There are 9 crystals of space group P-6m2 to choose from. The target is an elastic constant C13 of 66.3 GPa, with a tolerance of 4.0 GPa. The candidates are calculated one after another with PET-OMat-S in UPET 0.3.1.

For each candidate, the mean nearest-neighbour distance is already known from earlier work. The table shows these values.

| candidate | mean nearest-neighbour distance (Å) |
|---|---|
| Zr3W2N5 | 2.2218 |
| Cs2SnPCl | 3.1538 |
| ScNbInC | 2.4525 |
| Ti2NbSiC2 | 2.2407 |
| ZrTi6CrC4 | 2.2437 |
| TaZnN2 | 2.1913 |
| TaVN2 | 2.1372 |
| ZrCo6SiGe5 | 2.4286 |
| TiTa8AlC6 | 2.2915 |

Among crystals of space group P-6m2, a larger mean nearest-neighbour distance mostly goes with a lower elastic constant C13. This is known from earlier results. It helps us choose the next candidate. The first crystal to be calculated is ScNbInC. It gives 45.0 GPa. This result is too low. So the next candidate should have a smaller mean nearest-neighbour distance. I chose TiTa8AlC6, with a mean nearest-neighbour distance of 2.2915 Å. It gives 134.4 GPa. A straight line through the last two results puts the target at a mean nearest-neighbour distance of about 2.4141 Å. Of the remaining candidates, ZrCo6SiGe5 comes nearest, with 2.4286 Å. It gives 91.9 GPa. After three runs, no matching crystal was found. The search rule and the earlier results set the expected mean nearest-neighbour distance between 2.4286 Å and 2.4525 Å. However, no untried candidate has a mean nearest-neighbour distance in this interval. The nearest result belongs to ScNbInC, with a value of 45.0 GPa.